The question is which of 8 films that contain chromium has a maximum atomic spin moment of 2.16 μB, to within 0.04 μB. We answer it with PBEsol calculations in GPAW 26.7.0, one candidate at a time.

Earlier calculations report the mean nearest-neighbour distance of all candidates, and the table below summarises these values.

| candidate | crystal structure | film | mean nearest-neighbour distance (Å) |
|---|---|---|---|
| CrPbO4(010) | Cmmm | 6.7 Å | 1.95 |
| CrN(110) | rock salt | 4.3 Å | 1.99 |
| CrFeTeSe(11-20) | P3m1 | 5.8 Å | 2.39 |
| CrCo2Si(110) | Heusler | 5.9 Å | 2.35 |
| CrO2(100) | P4_2/mnm | 11.0 Å | 1.84 |
| Cr5Ni2(001) | – | 10 Å, Ni at the surface | 2.41 |
| CrPtSbAs(10-10) | – | 7 Å, As at the surface | 2.61 |
| Cr3Se4(001) | C2/m | 16.8 Å | 2.46 |

Among films that contain chromium, a larger mean nearest-neighbour distance mostly goes with a larger maximum atomic spin moment in earlier results. We use this trend to choose the next candidate.

We start with CrCo2Si(110), whose maximum atomic spin moment comes out at 2.33 μB. To bring the value down, we select CrN(110), whose mean nearest-neighbour distance of 1.99 Å is smaller, and obtain 2.13 μB. The result identifies this crystal as the one sought.